The question is which of 15 crystals of three elements has a band gap of 1.6 eV, within 0.2 eV. The band gap is calculated with HSEsol in VASP 6.6.1, one candidate at a time. Before these calculations, the structures had been relaxed with a different method, LDA. The mean atomic mass is already known for every candidate, as listed below.

| candidate | structure | mean atomic mass (u) |
|---|---|---|
| MgTiO3 | P4mm | 24.03 |
| In4PN3 | P-43m | 66.53 |
| CsLiO | P6_3/mmc | 51.95 |
| Pb2TeSe | P4/mmm | 155.24 |
| CrAuO2 | C2/m | 70.24 |
| GaCuO2 | P6_3/mmc | 41.32 |
| Al2InSb3 | P3m1 | 89.01 |
| NaYF4 | R-3m | 31.31 |
| Si7PbC8 | P3m1 | 31.24 |
| HgZnTe2 | R3m | 130.29 |
| LiAgO | P6_3/mmc | 43.60 |
| YAlO3 | P3m1 | 32.78 |
| MgHgSe2 | P-4m2 | 95.71 |
| ZnHgSe2 | P-4m2 | 105.98 |
| MgZn2S3 | Cm | 41.87 |

What helps in picking candidates is that, for crystals of three elements, earlier results mostly pair a higher mean atomic mass with a smaller band gap.

I started with HgZnTe2, which gives 0.8 eV.

We are below the target, so I chose ZnHgSe2, which has a lower mean atomic mass (105.98 u). The calculation gives 0.9 eV.

Too low. A lower mean atomic mass should help, so MgHgSe2 is next, with a mean atomic mass of 95.71 u, and it gives 1.5 eV.

So this crystal is the one, found after three runs.